You wanted to know what biaxial strain in the (010) plane brings the mean nearest-neighbour distance of SiGeSn2O8 (Cmm2) to 1.907 Å, give or take 0.001 Å. I ran rigid-ion Morse calculations in LAMMPS to find out. The calculations can only be run at -1.5, 0, +1.5 and +3 %.

To begin with I did a run at 0 % and got 1.897 Å. So far the value had come out too low. As stretching a crystal usually moves its atoms apart, the sensible next step was +1.5 %, and that run gave 1.906 Å. That falls within the tolerance, so no further runs were needed.